## Tuning the lattice parameter a of TiTe2 (CdI2 type) by pressure

Using VASP with PBE+D3(BJ), I looked for the pressure at which the lattice parameter a of TiTe2 (CdI2 type) came to 3.6500 Å, allowing a deviation of 0.0040 Å. Runs were possible at 0, 1, 2 and 4 GPa and at no other settings.

The starting point was 0 GPa, and the run there gave 3.6952 Å. Since pressure usually shortens the lattice parameters and the current value was too high, the next run went to 2 GPa. That run gave 3.6500 Å. That matched the target of 3.6500 Å within the tolerance, so I stopped.